Target: Young's modulus = 168.38 GPa ± 10.00 GPa. Candidates: 12 crystals of space group P4/mmm. Method: PBEsol in VASP, one candidate per run.

Values of mean nearest-neighbour distance for the candidates, from earlier calculations:

| candidate | mean nearest-neighbour distance (Å) |
|---|---|
| Co2NiPt | 2.531 |
| MnAl2 | 2.484 |
| WTeO6 | 1.897 |
| Al2GaInN4 | 2.039 |
| CoIrSi4 | 2.332 |
| Al2Rh | 2.530 |
| Li5GaTeN2 | 2.096 |
| Co2RuSi3 | 2.418 |
| NbCu2Ir | 2.617 |
| ScAlN2 | 2.147 |
| Ta3Mo | 2.805 |
| K4HBr3 | 3.099 |

The choice is guided by earlier results for crystals of space group P4/mmm, in which a larger mean nearest-neighbour distance was mostly accompanied by a lower Young's modulus.

Run 1: NbCu2Ir, 143.14 GPa. The result falls short of the target. The next candidate has a smaller mean nearest-neighbour distance: Al2Rh (2.530 Å), giving 176.93 GPa. Al2Rh meets the target with 176.93 GPa.